We look for the share of Ge replaced by Si that brings the density of MgGeN2 (P3m1) to 3.5 g/cm³ within 0.1 g/cm³, using PBEsol in VASP 6.6.1. Only 0, 33.3, 66.7 and 100 % are available as settings for the runs.

At 33.3 %, the first calculation yields 3.9 g/cm³. Since the value is too high and the direction unknown, we add a run at 0 %. It returns 4.3 g/cm³. The last two runs, joined by a straight line, reach the target near 67 %. The run at 66.7 %, the nearest setting, returns 3.5 g/cm³. This matches the target 3.5 g/cm³ within the tolerance, so no further run is needed. The search uses three runs.